Which of 15 crystals that contain tin has a transverse speed of sound of 3.587 km/s, within 0.090 km/s? We calculate the transverse speed of sound one candidate at a time with MACE-MPA-0 in MACE. The mean atomic mass of each candidate is known beforehand and is shown below.

| candidate | mean atomic mass (u) |
|---|---|
| GeSn2N4 (P2_1/m) | 52.3 |
| Co2AuSn (P4/mmm) | 108.4 |
| MnSnPN (P3m1) | 54.7 |
| AgAuPdSn (Pmn2_1) | 132.5 |
| Cu2HgSnSeS3 (Cm) | 77.7 |
| SnO2 (rutile) | 50.2 |
| NaFeSn2O6 (C2/c) | 41.2 |
| HfSnS4 (I-4) | 70.9 |
| Cu3Ag3Sn2 (Pmm2) | 94.0 |
| SiSn (R-3m) | 73.4 |
| Si2Ge3Sn (Imm2) | 65.5 |
| Mg2SiSnAs4 (C2) | 61.9 |
| Ge7Sn5 (C2) | 91.8 |
| CuSnO3 (R3c) | 46.1 |
| Ca12Si3SnO4 (Im-3m) | 37.4 |

Past results for crystals that contain tin point the way: a higher mean atomic mass has mostly come with a lower transverse speed of sound, and the choice follows from that.

1. The search begins with GeSn2N4. Its transverse speed of sound is 2.490 km/s.
2. Too low a value calls for a lower mean atomic mass. The candidate NaFeSn2O6, with 41.2 u, is calculated next and gives 2.369 km/s.
3. The result for NaFeSn2O6 moved away from the target, against the rule of thumb, so the mean atomic mass is clearly not all that counts. We carry on with the search. Since the value falls short, I move to a lower mean atomic mass and choose Ca12Si3SnO4 (37.4 u). The result is 3.673 km/s.

So this is the one, and no further candidates need checking.